We look for the strain along [11-20] under uniaxial stress that gives GaAlN2 (P3m1) a minimum direct gap of 3.034 eV, within 0.004 eV. Each run is an LDA calculation in VASP 6.6.1. You can run the calculation at -2.25, -1.5, -0.75 and 0 %, but at no other setting.

The first run is at 0 %. It gives 3.057 eV.

The first setting was at the edge of the range. Its result is too high. The remaining settings all lie on one side of it. Next comes −1.5 %, which gives 3.009 eV.

A straight line through the last two runs reaches the target at about −0.72 %. The nearest available setting is −0.75 %. It gives 3.035 eV.

That meets the target of 3.034 eV. No more runs are needed.